I search for the biaxial strain in the (001) plane that gives YScSi2O7 (C2) a density of 3.634 g/cm³, within 0.006 g/cm³. The runs use r2SCAN in the unnamed plane-wave code. Keep in mind that the setup allows 0, +1.2, +2.4 and +3.6 % and nothing else.

At 0 %, the first run comes out at 3.752 g/cm³. So far the value comes out too high. I choose +2.4 % next because stretching a crystal usually lowers its density, and it gives 3.670 g/cm³. The linear estimate from the last two runs puts the target at about +3.5 %. At +3.6 %, the closest setting I can use, the value is 3.631 g/cm³. This lies within the tolerance, so I stop the search.